**Zr2TiGeO8 (Cm): setting the lattice parameter c by pressure**

Goal: find the pressure at which the lattice parameter c of Zr2TiGeO8 (Cm) reaches 6.6754 Å, within 0.0100 Å. Calculations with rigid-ion Morse in LAMMPS 22 Jul 2025 are used to answer this. We can run at 0, 5, 10, 15 and 20 GPa, with nothing in between.

Run 1, at 0 GPa, comes out at 6.8705 Å. With the value too high and the fact that pressure usually shortens the lattice parameters, 10 GPa is the next setting to run. It yields 6.7317 Å.

Drawing a straight line through the two latest results puts the target at about 14.1 GPa, so 15 GPa is used as the nearest available setting. Result: 6.6702 Å. Close enough to 6.6754 Å. Done after three runs.